### Search over strain along [001] under uniaxial stress for a target volume per atom of Ni8Si7Ge (Pm)

For Ni8Si7Ge (Pm), the question is which strain along [001] under uniaxial stress gives a volume per atom of 12.35 Å³ within 0.01 Å³. Each run is a PET-OMat-S calculation in UPET. The answer is limited to the computed settings, which are 0, +1.2, +2.4 and +3.6 %.

The first run, at 0 %, gives 12.30 Å³. The value so far is too low. Since stretching a crystal usually gives it more volume, the next run uses +1.2 %, which gives 12.33 Å³. The last two results, joined by a straight line, point to about +2.0 %. At +2.4 %, the nearest setting, the result is 12.36 Å³. This value is close enough to 12.35 Å³, so no further runs are needed. Total: three runs.